The aim here is to find the biaxial strain in the (110) plane at which Si2GeSn (P-4m2) has a volume per atom of 24.68 Å³, give or take 0.03 Å³, using calculations with PBEsol in CP2K. Any answer has to come from a short list, since runs are available at -1, -0.5, 0, +0.5 and +1 % and nowhere in between.

We begin at 0 %, which yields 24.85 Å³.

Because stretching a crystal usually gives it more volume, a value that is too high points towards −0.5 %. Running that setting yields 24.70 Å³.

That is within the tolerance, so the search stops here.